# Finding the biaxial strain in the (001) plane at which NiIrGe2 (Pmn2_1) reaches a given density

At what biaxial strain in the (001) plane does the density of NiIrGe2 (Pmn2_1) reach 11.29 g/cm³, to within 0.01 g/cm³? We answer this with calculations using PET-OMAD-S in UPET. In this exercise the calculations can be carried out only at the settings 0, +1, +2 and +3 %, so the answer must be chosen from among these values.

At 0 %, the starting point, the result is 11.43 g/cm³. So far the value is too high. Since stretching a crystal usually lowers its density, the next setting should lie on the side that corrects this, and we therefore try +1 %, which gives 11.36 g/cm³. The straight line through the two latest runs meets the target at about +2.0 %. Taking the nearest available setting, +2 %, we find 11.29 g/cm³. The result is within the tolerance of the target, so we stop here, having made three runs.